# A screen of crystals that contain nitrogen by density

Among 14 crystals that contain nitrogen, one was sought with a density of 11.53 g/cm³, within 0.30 g/cm³. The r2SCAN calculations, run in VASP, took one candidate at a time.

The mean atomic mass was already known for every candidate, as the table below lists.

```
candidate             mean atomic mass (u)
Zr5HfC2N4 (Pm)                          60
ZrNb3N4 (C2/m)                          53
Hf4CN3 (R-3m)                           96
TaNbN2 (Pm)                             75
TiNb2CN2 (I4/mmm)                       46
TaMo2CN2 (Amm2)                         69
Si3Ge3N8 (C2)                           30
ScIn2N3 (Immm)                          53
Sc6Al3GaIn2N12 (P-1)                    34
Ga2In3AsN4 (Imm2)                       61
TiWN (P3m1)                             82
NbAgN2 (R-3m)                           57
Sr2Tl2PN (Pmmm)                        105
InBSbN (P3m1)                           65
```

Previous calculations on crystals that contain nitrogen had shown a tendency for the density to be higher when the mean atomic mass was higher. That tendency guided which candidate came next.

First came Zr5HfC2N4, and its density turned out to be 8.03 g/cm³.

With the result too low, the next pick was Hf4CN3, whose mean atomic mass was higher at 96 u. It gave 13.59 g/cm³.

A linear estimate from the last two results pointed to a mean atomic mass of roughly 83 u. The closest candidate left was TiWN (82 u), which gave 11.20 g/cm³.

The search ended without a match. Judging by the results so far and the rule that had guided the search, the crystal we wanted should have had a mean atomic mass between 82 u and 96 u, yet none of the untried candidates fell in that range. The closest result, after three runs, was that of TiWN, at 11.20 g/cm³.